## Looking for a crystal with a chosen defect formation energy among tantalum vacancies

Among 8 tantalum vacancies, I searched for the one whose defect formation energy is 17.022 eV, with a tolerance of 0.600 eV. I calculated the defect formation energy for each candidate in turn using SevenNet-l3i5 in SevenNet. I started from earlier calculations of the outward shift of the neighbours, which I collected for all candidates in this table:

| candidate | crystal structure | defect | mean outward shift of neighbours (Å) |
|---|---|---|---|
| LuTaO4 | P2/c | Ta vacancy, cell of 23 atoms | 0.30 |
| TaWCN | Pmm2 | Ta vacancy, cell of 31 atoms | 0.07 |
| TaAl | P4/mmm | Ta vacancy, cell of 31 atoms | -0.03 |
| TaNbO5 | P2_1/m | Ta vacancy, cell of 27 atoms | 0.17 |
| Ba2TaBiO6 | R-3 | Ta vacancy, cell of 39 atoms | 0.26 |
| TaNbRu6 | C2/m | Ta vacancy, cell of 31 atoms | -0.09 |
| TiTaC2 | Pmm2 | Ta vacancy, cell of 31 atoms | 0.15 |
| Ta2WMoP4 | Amm2 | Ta vacancy (site 2 of 2), cell of 23 atoms | -0.02 |

For tantalum vacancies, earlier results suggest that the defect formation energy is mostly higher when the outward shift of the neighbours is larger. I used this rule to pick candidates.

For the Ta vacancy in Ta2WMoP4, the first candidate, I got a defect formation energy of 2.575 eV.

Since the result was below the target, I moved to a larger outward shift of the neighbours and tried the Ta vacancy in LuTaO4 (0.30 Å), which gave 17.366 eV.

So this is the crystal I was searching for, and I stopped at this point.